The volume per atom of TaC (rock salt) depends on the strain along [110] under uniaxial stress. Which strain along [110] under uniaxial stress gives 10.96 Å³, within 0.01 Å³? HSE06 calculations in the unnamed code are used to find out. Runs are available only at -0.8, 0, +0.8 and +1.6 %.

At 0 %, the first run gives 11.01 Å³.

The value is too high, and stretching a crystal usually gives it more volume. So -0.8 % comes next. It gives 10.96 Å³.

This meets the target of 10.96 Å³. No further runs.